Searching among crystals that contain tin for a chosen effective hole mass

Calculations with PBE in VASP are used to identify which of 10 crystals that contain tin reaches an effective hole mass of 0.20 mₑ, within 0.05 mₑ. The candidates are treated one at a time. The crystal structures used here had previously been relaxed with r2SCAN.

The following table gives the band gap for every candidate, taken from earlier calculations.

| candidate | band gap (eV) |
|---|---|
| MgCdSnO3 (Pmm2) | 0.6 |
| ZnCdSnO3 (Pmm2) | 0.5 |
| GeSnTeSe (R3m) | 0.4 |
| Zn2SiSnN4 (Pc) | 1.6 |
| ZnAg2SnS4 (Pmn2_1) | 0.4 |
| Si5Sn (Imm2) | 0.3 |
| Zn2GeSnN4 (Pc) | 0.9 |
| SrMgZrSnO6 (I-4) | 3.4 |
| Si7SnC8 (P3m1) | 0.8 |
| Zn4SiGeSn2N8 (P1) | 1.3 |

Previous results for crystals that contain tin reveal that the band gap and the effective hole mass tend to rise together, those with a larger band gap mostly having a larger effective hole mass. This helps to narrow the search. The first calculation, for Zn4SiGeSn2N8, yields 0.46 mₑ. The result exceeds the target, and the search turns to a smaller band gap. The choice is Zn2GeSnN4, at 0.9 eV, which yields 0.34 mₑ. Too high, then. Moving to a smaller band gap leads to MgCdSnO3 (0.6 eV), for which the calculation returns 1.36 mₑ. With MgCdSnO3, the value moved in the wrong direction, a reminder that the band gap is only a rough guide. The search proceeds. With the value above the target, Si5Sn is chosen for its smaller band gap of 0.3 eV. Its result is 0.19 mₑ. This is the crystal the search was meant to find, and it took four runs to reach it.